We require a crystal, from 12 crystals that contain hafnium, whose density of states near the Fermi level is 0.933 states/eV per atom (tolerance 0.030 states/eV per atom). Each candidate is calculated in turn with GPAW at the PBE level.

The table below lists the volume per atom of every candidate, as obtained in earlier calculations.

```
candidate     structure  volume per atom (Å³)
HfWSi      half-Heusler                 19.90
HfAlC2            P-6m2                 13.54
Zr4Hf3Sn           Pmm2                 22.78
HfTiSi2            Cmmm                 16.26
ZrHfH4             C2/m                  8.94
HfMoSi             P3m1                 17.97
HfTaGa4            Pmmm                 17.47
Hf5TaC4            P3m1                 15.07
Ba2HfTaO6        P4/mmm                 14.51
Hf3CN2            P-3m1                 12.08
HfTi3CN3           Amm2                 10.38
Hf2Ga            I4/mcm                 20.01
```

In crystals that contain hafnium, earlier calculations show the density of states near the Fermi level tending to be higher when the volume per atom is larger. Candidates are chosen with this in mind.

1. The first candidate is HfTi3CN3, with a density of states near the Fermi level of 0.378 states/eV per atom.
2. The value falls short of the target. We therefore moved to HfMoSi, whose volume per atom is larger at 17.97 Å³, and obtained 0.550 states/eV per atom.
3. Next comes Zr4Hf3Sn, chosen for its larger volume per atom of 22.78 Å³ because the last result was too low, and it yields 0.970 states/eV per atom.
4. Since the value is too high, the search moves to a smaller volume per atom and takes Hf2Ga (20.01 Å³), which yields 0.951 states/eV per atom.

This crystal fits the target, and the search stops here.